# Finding the pressure that gives Ir (fcc) a chosen mean nearest-neighbour distance

What pressure brings the mean nearest-neighbour distance of Ir (fcc) to 2.7178 Å? We accept anything within 0.0020 Å and find it with PBE calculations in CP2K 2026.2. Keep in mind that runs are possible only at 0, 5, 10 and 20 GPa, and at no other setting.

The first run is at 10 GPa, and it gives 2.7058 Å. The result is too low. It helps to recall that pressure usually brings the atoms closer together. Following that, we try 5 GPa, which gives 2.7172 Å. This result is close enough to the target of 2.7178 Å, which ends the search.